Let us ask at what biaxial strain in the (110) plane the mean nearest-neighbour distance of GaN (zinc blende) equals 1.950 Å, allowing a tolerance of 0.001 Å. The answer comes from calculations with r2SCAN+D4, made in VASP. Only a discrete set of settings can be examined here, namely 0, +1, +2 and +3 %.

We begin at 0 % and obtain 1.944 Å. It helps here to recall that stretching a crystal usually moves its atoms apart. The value obtained so far is too low, so the next run uses +1 %, on the side this indicates, and yields 1.950 Å. This is close enough to the target, and no further run is needed.